# NiSi (Pmmn): maximum zone-centre phonon frequency without LO shift as a function of biaxial strain in the (100) plane

This entry seeks the biaxial strain in the (100) plane at which NiSi (Pmmn) has a maximum zone-centre phonon frequency without LO shift of 394.55 cm⁻¹. A deviation of 4.00 cm⁻¹ is accepted. The runs use PBEsol in VASP 6.6.1. The permitted settings are -2.4, -1.2, 0, +1.2 and +2.4 %. Runs at other settings are not possible.

The first run, at 0 %, gives 414.29 cm⁻¹. The target is lower. With one run only, the way to go is unclear. The next run is at -1.2 %. It gives 432.57 cm⁻¹. Drawing a straight line through the last two results gives about +1.3 %. The closest setting available is +1.2 %. It yields 396.36 cm⁻¹. This lies within the tolerance, and the search ends.